We look for the biaxial strain in the (0001) plane that brings the mean nearest-neighbour distance of Ru4Si3Ge (R3) to 2.3919 Å, within 0.0010 Å, calculating each setting with PET-OMat-S in UPET. Only the settings -4.5, -3, -1.5 and 0 % are available, so the search is limited to these values.

Run one is at -3 %. It gives 2.3883 Å. Our value is too low, and stretching a crystal usually moves its atoms apart. The search therefore moves to 0 %, where we get 2.3994 Å. From the last two runs, a linear estimate points to -2.0 %. Rounding to the nearest available setting, we run at -1.5 % and obtain 2.3949 Å. Between the neighbouring settings -3 % and -1.5 % lies the target of 2.3919 Å, and neither result is within the tolerance. The nearest is -1.5 %, at 2.3949 Å. Linear interpolation between the two results places the target at roughly -2.2 %.